Here's a search through 13 crystals that contain copper for a longitudinal speed of sound of 5.17 km/s (tolerance 0.05 km/s). Each longitudinal speed of sound is a PET-OMat-S calculation in UPET 0.3.1, done one candidate at a time.

The mean atomic mass is already known for every candidate:

| candidate | mean atomic mass (u) |
|---|---|
| CoCu (Pmmn) | 61.24 |
| FeCoCuPd (Pmmm) | 71.19 |
| CoNi2Cu4Ir (Pc) | 77.84 |
| Nb2Cu3Ag (R-3m) | 80.72 |
| CoNi4Cu5 (P-6m2) | 61.14 |
| Co4Ni3Cu5 (Pmm2) | 60.80 |
| CoCu (Amm2) | 61.24 |
| Co3CuAg2Sn2 (Pmm2) | 86.69 |
| Cu3Ag3N2 (P-4m2) | 67.78 |
| Cu4Pt (R-3m) | 89.85 |
| Al2NiCu4 (R3m) | 52.41 |
| Mg2AlCuSe4 (I-42m) | 56.88 |
| Cu2B2Te3S (C2) | 70.45 |

The earlier results for crystals that contain copper point to a trend: a higher mean atomic mass mostly goes along with a lower longitudinal speed of sound. That's what guides the choice here.

First up: CoNi2Cu4Ir, with a longitudinal speed of sound of 4.93 km/s. That's below the target. Next is FeCoCuPd, whose mean atomic mass is lower at 71.19 u, and it gives 5.15 km/s. This crystal fits 5.17 km/s, which means the search is over after two runs.